**Data on Ta5NbN3 (Cm): share of N replaced by C and the resulting formation energy**

At which share of N replaced by C does the formation energy of Ta5NbN3 (Cm) come to −0.73 eV/atom, within 0.02 eV/atom? Calculations with PBE in VASP are used to answer this. Calculations are available only at the following settings: 0, 33.3, 66.7 and 100 %.

A first calculation at 100 % gives −0.60 eV/atom. The first run was made at a setting at one end of the range, and its value was too high, so only settings on one side remain. The next run therefore uses 33.3 %, which gives −0.84 eV/atom.

The last two runs, joined by a straight line, point to about 64 %. The nearest setting that can be used is 66.7 %, giving −0.72 eV/atom. That is close enough to −0.73 eV/atom, and no further runs are made. In total three runs were needed.

The complete record of these runs follows, arranged in the order in which they were performed.

```
share replaced (%),formation energy (eV/atom)
100,-0.60
33.3,-0.84
66.7,-0.72
```